## The mean nearest-neighbour distance of LaOs4Sb12 (Im-3) as a function of pressure

The aim here is to find the pressure at which the mean nearest-neighbour distance of LaOs4Sb12 (Im-3) reaches 2.634 Å, within 0.003 Å. The calculations use PET-OMAD-S in UPET 0.3.1. Only the settings 0, 2, 4, 6 and 8 GPa were available for the calculations.

The first run, at 0 GPa, gives 2.673 Å.

The value so far is too high. Since pressure usually brings the atoms closer together, the next setting should lie on the side that corrects this, so we try 4 GPa, which gives 2.645 Å.

Drawing a straight line through the last two results, we expect the target at about 5.6 GPa. The nearest setting we can use is 6 GPa. It gives 2.633 Å.

With this result inside the tolerance, we can stop the search.